# Searching among crystals that contain tin for a prescribed volume per atom

The volume per atom is to be calculated, candidate by candidate, for 12 crystals that contain tin until one matches 28.69 Å³ within 0.60 Å³. All runs use rVV10 in the unnamed plane-wave code.

The table lists each candidate with its known mean atomic mass.

```
candidate      structure  mean atomic mass (u)
CaSnO2              P4mm                    48
TiGeSnC              R3m                    63
HgSnTeSe             R3m                   131
YSnPBr               R3m                    80
AlSnTe3            P-31m                   106
GeSn3O4             I4mm                    62
MgGeSn2O4             Pm                    50
GeSnPb2F8           P4mm                    63
Ge3SnO4             I4mm                    50
GeSnSb4Te4Se4         Cm                   107
GeSnO2              P4mm                    56
CdSnS2            P4/mmm                    74
```

The choice of the next candidate follows a trend seen in earlier results for crystals that contain tin: a higher mean atomic mass mostly accompanies a larger volume per atom. For MgGeSn2O4, the first candidate, the volume per atom comes out as 17.53 Å³. The value is too low. Next comes AlSnTe3, with a higher mean atomic mass of 106 u, giving 33.29 Å³. Too high: the next candidate needs a lower mean atomic mass. CdSnS2, at 74 u, yields 23.24 Å³. To raise the result, the search moves to a higher mean atomic mass with YSnPBr (80 u), which gives 28.88 Å³. After four runs, this crystal is identified as the one sought.